### Looking through films that contain gallium for the right band gap

We have 17 films that contain gallium and want one whose band gap is 1.73 eV, give or take 0.07 eV. The band gap is calculated with PBEsol in VASP, one candidate at a time.

Earlier calculations already give the mean nearest-neighbour distance of each candidate, listed below.

| candidate | crystal structure | film | mean nearest-neighbour distance (Å) |
|---|---|---|---|
| Al3Ga2SbAs4(11-20) | R3m | 8.2 Å | 2.46 |
| AlGaNiPd(110) | P4mm | 4.2 Å | 2.47 |
| Ga2Cu(001) | P4/mmm | 5.8 Å | 2.62 |
| GaInAsN(11-20) | P3m1 | 7.2 Å | 2.15 |
| Ga2InN3(10-10) | P-3m1 | 5.3 Å | 1.93 |
| GaAgTeSe(010) | Cm | 5.9 Å | 2.64 |
| Sc2GaN3(110) | I4/mmm | 6.6 Å | 2.12 |
| ScAl2Ga3N6(10-10) | P31m | 4.8 Å | 1.85 |
| Al2GaInP4(010) | Cm | 9.8 Å | 2.36 |
| AlGaO3(100) | C2/m | 11.8 Å | 1.81 |
| Ga2NiPt(110) | P4/mmm | 8.5 Å | 2.50 |
| Ga2BiSb(110) | – | 9 Å, Sb at the surface | 2.68 |
| Ga3Sb2As(010) | Imm2 | 12.7 Å | 2.52 |
| Ga3In2As5(11-20) | R3m | 8.2 Å | 2.49 |
| AlGaAu(110) | P4mm | 8.6 Å | 2.60 |
| GaInP2(110) | I-42d | 4.0 Å | 2.34 |
| Al4Ga2Bi3Sb3(11-20) | – | 9 Å, Bi at the surface | 2.67 |

Among films that contain gallium, a larger mean nearest-neighbour distance has mostly gone with a smaller band gap in earlier results, so that is our guide here.

We began with GaAgTeSe(010), whose band gap comes out at 0.00 eV. To bring the value up to the target, we chose a crystal with a smaller mean nearest-neighbour distance, namely Sc2GaN3(110) at 2.12 Å. The result is 1.24 eV. A linear estimate from the last two results points to a mean nearest-neighbour distance near 1.91 Å. The nearest remaining candidate is Ga2InN3(10-10) (1.93 Å), which gives 0.00 eV. Contrary to the rule of thumb, Ga2InN3(10-10) took us further from the target. Clearly the mean nearest-neighbour distance doesn't decide everything, and the search goes on. To bring the value up to the target, we chose a crystal with a smaller mean nearest-neighbour distance, namely AlGaO3(100) at 1.81 Å. The result is 3.24 eV. The straight line through the last two results reaches the target at a mean nearest-neighbour distance of about 1.87 Å, so ScAl2Ga3N6(10-10), with 1.85 Å, is next. It comes out at 1.73 eV. That matches the target of 1.73 eV, so this crystal is our answer and the search is done.